Sought is the biaxial strain in the (001) plane that brings the volume per atom of AuPdSn8 (C222) to 25.490 Å³, to within 0.030 Å³, as calculated with PET-OMat-S in UPET. The setting must be one of -0.75, 0, +0.75 and +1.5 %, as no other runs are possible.

Run one is made at 0 % and gives 25.705 Å³. Here the value is too high. It is known that stretching a crystal usually gives it more volume, so -0.75 % is chosen next. The run gives 25.485 Å³. This is within the tolerance, so the search ends here.